Calculations with PBEsol in VASP 6.6.1 are used to find, among 9 films that contain titanium, a crystal with a density of states near the Fermi level of 0.961 states/eV per atom, within 0.040 states/eV per atom. The candidates are treated one at a time. The mean nearest-neighbour distance of each candidate is known from earlier calculations and is listed in the following table.

| candidate | crystal structure | film | mean nearest-neighbour distance (Å) |
|---|---|---|---|
| TiTaSi4(110) | F222 | 8.3 Å | 2.51 |
| ZrTi4N5(001) | Immm | 15.2 Å | 2.06 |
| HfTiSi2(100) | Pmn2_1 | 5.5 Å | 2.48 |
| ZrTi2CN2(110) | I4/mmm | 4.4 Å | 2.08 |
| Hf3Ti2Nb4(100) | – | 7 Å, Nb at the surface | 2.76 |
| Ti3TaAl6Ni2(100) | P2/m | 13.5 Å | 2.54 |
| Zr3Ti(10-10) | – | 11 Å, Ti at the surface | 3.00 |
| TiIrSi2(010) | P2_1/m | 4.0 Å | 2.49 |
| TiNbMo2(010) | Imm2 | 6.6 Å | 2.64 |

Earlier results for films that contain titanium show that those with a larger mean nearest-neighbour distance mostly also have a higher density of states near the Fermi level. This tendency guides the choice of candidates here. As the first candidate, Hf3Ti2Nb4(100) is calculated, yielding a density of states near the Fermi level of 1.509 states/eV per atom. Since the result exceeds the target, the next candidate is chosen with a smaller mean nearest-neighbour distance. This is HfTiSi2(100), with a mean nearest-neighbour distance of 2.48 Å, and its calculation yields 0.534 states/eV per atom. Drawing a straight line through the two most recent results, the target corresponds to a mean nearest-neighbour distance of roughly 2.60 Å. Among the candidates left, TiNbMo2(010), with 2.64 Å, lies closest, and its calculation gives 1.319 states/eV per atom. Linear estimation from the two latest results indicates a mean nearest-neighbour distance of about 2.57 Å. Of those remaining, Ti3TaAl6Ni2(100) (2.54 Å) is the nearest, and it gives 0.781 states/eV per atom. The guiding rule, applied to the results gathered so far, confines the mean nearest-neighbour distance of the wanted crystal to the range from 2.54 Å to 2.64 Å. No candidate that remains untried lies in that range, and the search accordingly concludes after four runs. Of the crystals examined, Ti3TaAl6Ni2(100) came closest, with 0.781 states/eV per atom.